The target is a minimum direct gap of 0.521 eV for Si3As4 (P-43m), within 0.020 eV, and the setting to be found is the strain along [111] under uniaxial stress. All runs use r2SCAN in GPAW. Runs are possible at -4.5, -3, -1.5 and 0 % and at no other setting.

The first run, at 0 %, gives 0.761 eV.

The starting setting sat at the edge of what is available, and the value it produced is too high. That leaves only settings on one side. Running -3 % next gives 0.523 eV. At -3 %, the result is 0.523 eV, which meets the target. The search took two runs.